Target: a bulk modulus of 128.3 GPa, within 8.0 GPa, among 13 crystals that contain nitrogen. Each candidate is calculated in turn with optB88-vdW in CP2K 2026.2. Below are the candidates with their formation energy, obtained in earlier calculations.

<table>
<tr><th>candidate</th><th>formation energy (eV/atom)</th></tr>
<tr><td>Ca6BiSbN2 (Fm-3m)</td><td>−1.24</td></tr>
<tr><td>Pt2BrN (P-4m2)</td><td>0.36</td></tr>
<tr><td>HfWCN (P4/mmm)</td><td>−0.78</td></tr>
<tr><td>ZrGeN2 (R-3m)</td><td>−0.77</td></tr>
<tr><td>Pt2NCl (P-4m2)</td><td>0.22</td></tr>
<tr><td>NbN (NiAs type)</td><td>−1.26</td></tr>
<tr><td>TaN (NiAs type)</td><td>−1.25</td></tr>
<tr><td>GeSnN2 (R-3m)</td><td>0.51</td></tr>
<tr><td>ZrHfCN (P3m1)</td><td>−1.47</td></tr>
<tr><td>AgAsN2 (I-42d)</td><td>0.55</td></tr>
<tr><td>InN (rock salt)</td><td>0.14</td></tr>
<tr><td>HfN (rock salt)</td><td>−2.10</td></tr>
<tr><td>NbMoN2 (P-6m2)</td><td>−0.92</td></tr>
</table>

Within crystals that contain nitrogen, the formation energy and the bulk modulus have tended to move in opposite directions: those with a higher formation energy mostly have a lower bulk modulus. This informs the choice.

Run 1: NbN, with 308.7 GPa. That is too high, so a crystal with a higher formation energy is next: Pt2BrN, with a formation energy of 0.36 eV/atom. It gives 114.4 GPa. From the last two results, a linear estimate calls for a formation energy of roughly 0.24 eV/atom. Next is Pt2NCl, with 0.22 eV/atom, returning 126.5 GPa. The crystal meets the requirement, so no further candidates are checked. Total: three runs.